Determination of the pressure at which Hf2TiPb3O9 (P4/mmm) attains a target mean nearest-neighbour distance

The pressure at which the mean nearest-neighbour distance of Hf2TiPb3O9 (P4/mmm) reaches 2.1478 Å, within 0.0020 Å, was sought by calculations at the MACE-MPA-0 level with MACE 0.3.16. No runs can be carried out except at 0, 4, 8 and 12 GPa.

Initially, 0 GPa was used, and 2.1890 Å was obtained. A value that is too high has been obtained up to this point. Since pressure usually brings the atoms closer together, the setting 8 GPa is selected next, and the result is 2.1599 Å. According to a straight line through the last two runs, the target lies at about 11.3 GPa. The closest setting available, 12 GPa, gave 2.1470 Å. This lies within the tolerance, and the search is ended.